Using HSE06 in VASP 6.6.1, we look for the strain along [001] under uniaxial stress at which the mean nearest-neighbour distance of CaSiO3 (cubic perovskite) equals 1.913 Å to within 0.001 Å. Keep in mind that calculations are available only at -4.5, -3, -1.5 and 0 %, so the answer has to be one of these settings.

We start at −1.5 % and obtain 1.923 Å. So far the result is too high. Recall that stretching a crystal usually moves its atoms apart. Following that, we try −4.5 % next and obtain 1.904 Å. The linear estimate through the last two runs is about −3.1 %. At −3 %, the nearest setting available, the result is 1.913 Å. This meets the target of 1.913 Å within the tolerance, so no further runs are needed.

The table below lists all runs described above, in the order in which they were made.

```
strain (%)  mean nearest-neighbour distance (Å)
−1.5                                      1.923
−4.5                                      1.904
−3                                        1.913
```